## Step by step: screening crystals of space group R3m for their density

Here we search 10 crystals of space group R3m for one with a density of 7.4 g/cm³, with a tolerance of 0.1 g/cm³. Each step is a revPBE+D3(BJ) calculation in CP2K for a single candidate. Here is the mean atomic mass of each candidate, known before the search begins.

| candidate | mean atomic mass (u) |
|---|---|
| SnPbSbP | 120 |
| Ga4InAs3P2 | 68 |
| Cd2TeSe | 108 |
| In2SbP | 96 |
| GaIn6Sb2As5 | 98 |
| Cd3Hg2SeS4 | 95 |
| AlB6P7 | 22 |
| AlGa6P7 | 47 |
| In2CS | 68 |
| BiSbTe2Se | 133 |

When we look at earlier results for crystals of space group R3m, a higher mean atomic mass tends to go with a higher density. That gives us a sensible way to choose. To begin, we take GaIn6Sb2As5, which gives 5.6 g/cm³. We are below the target, so we go to BiSbTe2Se, whose mean atomic mass of 133 u is higher. This gives 7.4 g/cm³. This lies within the tolerance, so the search ends with this crystal.